For AlGa4As5 (I-4), we search for the biaxial strain in the (001) plane at which the mean nearest-neighbour distance equals 2.4643 Å within 0.0010 Å. All runs use PET-OMat-S in UPET 0.3.1. Runs are possible at -2.4, -1.6, -0.8 and 0 %, and at no other setting.

We start at 0 % and obtain 2.4865 Å.

The current result is too high. We use the fact that stretching a crystal usually moves its atoms apart and choose -0.8 % as the next setting. This run gives 2.4789 Å.

A straight line through the last two runs reaches the target at about -2.34 %. The nearest available setting, -2.4 %, gives 2.4646 Å.

The result meets the target 2.4643 Å within the tolerance, and we stop here after three runs.